# Candidates for a given mean nearest-neighbour distance among crystals that contain germanium

Among 14 crystals that contain germanium, a crystal with a mean nearest-neighbour distance of 1.905 Å, within 0.040 Å, is sought. Candidates are calculated one after the other with SevenNet-l3i5 in SevenNet 0.13.0.

The following table gives the mean atomic mass, already known, for each candidate.

\begin{tabular}{lrr}
\hline
candidate & structure & mean atomic mass (u) \\
\hline
PdIrGe & P-62m & 123.8 \\
ZrSiGe2O8 & Cmmm & 32.7 \\
Zr4GeO10 & R-3m & 39.8 \\
GeSnS2 & R-3m & 63.9 \\
Zr2HfGeO8 & P2/m & 46.8 \\
SiGe4Sn3 & Fmm2 & 84.3 \\
TiTaSi2Ge2 & F222 & 71.7 \\
SrSc2HfGe2 & I4mm & 83.5 \\
Co2CuGe2 & Pmma & 65.3 \\
SiGeO4 & P6\_3mc & 27.5 \\
LiTaGeO5 & Pnma & 42.6 \\
ZrHfGe2O8 & Pmm2 & 45.2 \\
NiPdPt2Ge4 & Pm & 105.7 \\
Pd2IrRuGe2 & P-6m2 & 108.6 \\
\hline
\end{tabular}

For crystals that contain germanium, it is known from earlier results that a higher mean atomic mass mostly goes with a larger mean nearest-neighbour distance. Candidates are chosen with this in mind. A first calculation was made for SrSc2HfGe2, giving 2.925 Å. Since the result was too high, SiGeO4 was chosen next for its lower mean atomic mass of 27.5 u. A value of 1.634 Å was obtained. A straight line through the last two results puts the target at a mean atomic mass of about 39.3 u. Of the remaining candidates, Zr4GeO10 comes nearest (39.8 u), and it gave 2.159 Å. According to a straight line through the last two results, a mean atomic mass of about 33.8 u is needed. The nearest remaining candidate, ZrSiGe2O8 (32.7 u), gave 1.886 Å. The result matches the target, 1.905 Å, and this crystal is accepted. The search is completed after four runs.